The task is to find the pressure at which BaNiTeS (Pmm2) has a mean nearest-neighbour distance of 2.584 Å, within 0.003 Å. I use PBEsol in VASP for the calculations. Runs are available at 0, 1, 2 and 4 GPa and at no other setting.

My first run, at 1 GPa, gives 2.596 Å. The current result is too high. I use the fact that pressure usually brings the atoms closer together to choose the side, and run 4 GPa. The result is 2.556 Å.

I fit a straight line to the last two runs and read off about 1.9 GPa. The run at 2 GPa, the nearest available setting, gives 2.583 Å. This is within the tolerance of the target, so I stop here after three runs.